This search looks for the thickness of a film with (111) faces that brings the density of states near the Fermi level of Ta (bcc) to 0.974 states/eV per atom, with a tolerance of 0.010 states/eV per atom, using PBE calculations run in Quantum ESPRESSO 7.5. These calculations start from structures that had previously been relaxed with PBEsol. Only the settings 4.7, 5.7, 6.6 and 7.6 Å were available for the runs.

The initial setting is 6.6 Å, and it gives 1.150 states/eV per atom.

This is too high, and a single run does not show which way to go. A second run at 4.7 Å gives 0.977 states/eV per atom.

Since this matches the target of 0.974 states/eV per atom within the tolerance, no further runs are needed.